### A crystal of specified net spin moment per atom from films with (100) faces

The 12 films with (100) faces are searched for a net spin moment per atom of 1.244 μB, within 0.080 μB, by calculating one candidate at a time with PBEsol in GPAW 26.7.0 with local orbitals.

For each candidate, the density of states near the Fermi level from earlier calculations is as follows.

| candidate | crystal structure | film | DOS within 0.2 eV of the Fermi level (states/eV per atom) |
|---|---|---|---|
| CoRuSi2(100) | P2_1 | 9.1 Å | 0.5 |
| TiVSiGe(100) | – | 7 Å, V at the surface | 0.8 |
| CuSnO2(100) | I4mm | 7.7 Å | 0.5 |
| FeCo4(100) | C2/m | 3.6 Å | 1.2 |
| TiRuO4(100) | Cmmm | 9.7 Å | 0.6 |
| CoCu(100) | P4/nmm | 5.4 Å | 1.0 |
| CaMnSn(100) | P4/nmm | 4.4 Å | 1.2 |
| InCo2Sb(100) | P2_1 | 4.9 Å | 1.2 |
| CoCu4(100) | C2/m | 3.7 Å | 0.9 |
| AlCo2Pt(100) | I4/mmm | 7.3 Å | 1.2 |
| FeCo(100) | Cmmm | 5.6 Å | 1.1 |
| CaFe2AsP(100) | I4mm | 3.9 Å | 1.0 |

For films with (100) faces, earlier results link a higher density of states near the Fermi level mostly to a larger net spin moment per atom. The search uses this to choose candidates. The first candidate is TiVSiGe(100), with a net spin moment per atom of 0.257 μB. Too low. Next is CaMnSn(100), whose density of states near the Fermi level is higher at 1.2 states/eV per atom, giving 1.292 μB. This crystal meets the target 1.244 μB within the tolerance and ends the search after two runs.